Looking for the pressure that puts the lattice parameter a of Y (hcp) at 3.6096 Å to within 0.0080 Å, using PBE calculations in VASP 6.6.1. The available settings are limited to 0, 1.5, 3, 4.5 and 6 GPa, and the answer must be sought among these.

First run at 0 GPa: 3.6531 Å.

With the value too high and knowing that pressure usually shortens the lattice parameters, we step over to 1.5 GPa. That run gives 3.6094 Å.

That matches 3.6096 Å within the tolerance. Search finished.

Between the runs, interpolation gives about 1.49 GPa for exactly 3.6096 Å.